Our goal is to find, among 11 crystals that contain copper, a crystal with a Debye temperature of 292.6 K, to within 4.0 K. The Debye temperature is calculated with EAM in LAMMPS 22 Jul 2025, one candidate at a time. The table below gives the mean atomic mass of each candidate, which we know in advance.

| candidate | structure | mean atomic mass (u) |
|---|---|---|
| NiCu2Pt | R3m | 95 |
| FeCoNiCu | Pmm2 | 59 |
| CoCuPdPt | Pmmm | 106 |
| Ti2CuAg | P3m1 | 67 |
| Al3Cu4Ag3 | P3m1 | 66 |
| CoNiCu2 | Pmm2 | 61 |
| NiCuAgPd | Cm | 84 |
| TiAlCu | Imma | 46 |
| CoNiCuPt | P4mm | 94 |
| CuAu3 | Cu3Au type | 164 |
| CoCu3 | P-6m2 | 62 |

For crystals that contain copper, earlier results suggest that a higher mean atomic mass mostly goes with a lower Debye temperature. That tells us which candidate to try.

First up is NiCuAgPd, with a Debye temperature of 265.1 K.

With the value below the target, Ti2CuAg is tried next for its lower mean atomic mass of 67 u. The result is 294.9 K.

That matches the target of 292.6 K, and we can stop after two runs.